# Point defects in crystals that contain selenium: screening for a given change in volume per atom

Among 11 point defects in crystals that contain selenium, I wanted one with a change in volume per atom of −1.460 %, to within 0.090 %. The change in volume per atom was calculated with rev-vdW-DF2 in VASP for one candidate at a time. The table below gives the distance to the site's neighbours of each candidate, taken from earlier calculations.

| candidate | crystal structure | defect | mean distance to neighbours (Å) |
|---|---|---|---|
| Ga4Se3S | P3m1 | 6.25% Si | 2.40 |
| SnSe2 | CdI2 type | Pd-doped, cell of 27 atoms | 2.56 |
| PtSe2 | CdI2 type | 16.7% P | 2.40 |
| ZrSnSe2S2 | P3m1 | In-doped, cell of 36 atoms | 2.65 |
| NbWTeSe3 | P3m1 | Sb-doped, −1% biaxial strain in the (0001) plane, cell of 24 atoms | 2.77 |
| InSe | P-6m2 | Bi-doped, cell of 32 atoms | 2.89 |
| Mo2SeS3 | Imm2 | Fe-doped, cell of 24 atoms | 2.41 |
| W4TeSe7 | P3m1 | P-doped, cell of 36 atoms | 2.43 |
| Mo2Te3Se | P2_1/m | 8.33% As | 2.55 |
| TaWTe3Se | P3m1 | V-doped, cell of 24 atoms | 2.62 |
| W2Te3Se | P3m1 | Sb-doped, cell of 24 atoms | 2.79 |

Earlier results for point defects in crystals that contain selenium show that those with a larger distance to the site's neighbours mostly have a larger change in volume per atom. I used this to guide the choice.

The search starts at Sb-doped W2Te3Se, whose change in volume per atom is −0.710 %. Since the result is above the target, I picked In-doped ZrSnSe2S2, with a smaller distance to the site's neighbours of 2.65 Å. Its result is −1.513 %. That matches the target of −1.460 % within the tolerance, so this crystal is the one, found after two runs.